Target band gap among crystals that contain aluminium

Task: find which of 11 crystals that contain aluminium has a band gap of 1.09 eV, within 0.20 eV. The band gap is calculated for one candidate at a time with r2SCAN+D4 in VASP. The mean nearest-neighbour distance of every candidate is known from earlier calculations and is listed below.

| candidate | structure | mean nearest-neighbour distance (Å) |
|---|---|---|
| AlGaIn2As4 | Pmm2 | 2.506 |
| AlSb | R-3m | 2.797 |
| Al2Ga3N5 | R3m | 1.909 |
| Al4CO4 | Cmc2_1 | 1.795 |
| AlAs | wurtzite | 2.448 |
| InAlSb2 | P-4m2 | 2.716 |
| AlInAsP | Pmm2 | 2.447 |
| AlGa2P3 | P3m1 | 2.353 |
| AlIn3N4 | P-43m | 2.002 |
| BaAlCuH6 | F-43m | 1.914 |
| Al7GaN8 | Pmm2 | 1.887 |

Earlier results for crystals that contain aluminium indicate that those with a larger mean nearest-neighbour distance mostly have a smaller band gap, and the search uses this. The first candidate is AlAs, with a band gap of 2.12 eV. Too high. A candidate with a larger mean nearest-neighbour distance is next, AlSb (2.797 Å), which gives 0.00 eV. The linear estimate from the last two results is a mean nearest-neighbour distance of about 2.618 Å. The closest candidate left is InAlSb2, at 2.716 Å, which gives 1.01 eV. The search stops here, since this crystal matches 1.09 eV.